# Which biaxial strain in the (0001) plane brings the mean nearest-neighbour distance of KBrO3 (R3m) to a set value

At which biaxial strain in the (0001) plane does KBrO3 (R3m) have a mean nearest-neighbour distance of 1.9270 Å, within 0.0006 Å? To find out, we run r2SCAN calculations in VASP 6.6.1 at several settings. Calculations are available only at 0, +1.2, +2.4 and +3.6 %, so the answer has to be chosen from among these settings.

At 0 %, the first run gives a value of 1.9150 Å. As the value we have is too low, we use the fact that stretching a crystal usually moves its atoms apart to decide where to go next. This points to +1.2 %, for which the calculation gives 1.9186 Å. The linear estimate from the last two runs is about +4.0 %, so the next run is at the nearest available setting, +3.6 %. It gives 1.9270 Å. With this result inside the tolerance, the search is finished.

The table below lists every run described above, in the order in which it was carried out.

| strain (%) | mean nearest-neighbour distance (Å) |
|---|---|
| 0 | 1.9150 |
| 1.2 | 1.9186 |
| 3.6 | 1.9270 |